Here's the question. At what share of O replaced by S does the volume per atom of ZnO (wurtzite) reach 13.571 Å³, within 0.400 Å³? We answer it with PBEsol calculations in Quantum ESPRESSO. Runs are possible at 0, 25, 50, 75 and 100 %. That's the full list.

Start with 100 %. It comes out at 19.206 Å³.
Too high at the extreme setting. So we can drop that end and look only the other way. 50 % is next. The result is 15.294 Å³.
Draw a straight line through the last two runs. It hits the target at about 28 %. The nearest setting we can use is 25 %. There we get 13.434 Å³.
That is within the tolerance. We stop here.